I look among 12 crystals that contain rhodium for one with a density of 20.098 g/cm³, to within 0.300 g/cm³. Each candidate is calculated in turn with PET-OMAD-S in UPET 0.3.1.

For all candidates the mean atomic mass is known beforehand, as listed here:

\begin{tabular}{lrr}
\hline
candidate & structure & mean atomic mass (u) \\
\hline
Al3PtRh2 & Cmmm & 80.31 \\
Li4AlGaRh2 & P-4m2 & 41.29 \\
Sc3Au2Rh & P-3m1 & 105.29 \\
RhIr3 & C2/m & 169.89 \\
RhSi & P2\_1/c & 65.50 \\
In2Rh & antifluorite & 110.85 \\
TaAl7Rh3W & P312 & 71.87 \\
Rh3Pb2S2 & R-3m & 112.46 \\
TaRh3 & Cu3Au type & 122.42 \\
NiRhMo6 & Pm-3 & 92.16 \\
TiZnRh2 & P4/mmm & 79.77 \\
AuRh & P4/mmm & 149.94 \\
\hline
\end{tabular}

In earlier results for crystals that contain rhodium, mean atomic masses and densities mostly rise together, a higher mean atomic mass with a higher density. That guides which candidate I try.

1. I begin with TaRh3 and get 14.323 g/cm³.
2. That is below the target. I move to a higher mean atomic mass and take RhIr3 (169.89 u), which gives 20.295 g/cm³.

That is the one. I stop here.